At which pressure does the lattice parameter c of Ga2InAs3 (Imm2) come to 5.7933 Å, within 0.0030 Å? This is answered by PBEsol calculations carried out in GPAW. Results can be obtained at 0, 0.5, 1, 1.5 and 2 GPa and at no intermediate or additional settings.

The first run, at 0 GPa, gives 5.8212 Å. It is known that pressure usually shortens the lattice parameters. With the current value too high, 0.5 GPa was therefore chosen next, and 5.8064 Å was obtained. The linear estimate based on the last two runs is 0.94 GPa. Taking the nearest available setting, 1 GPa, yields 5.7927 Å. Since the target is reached within the tolerance, the search is complete.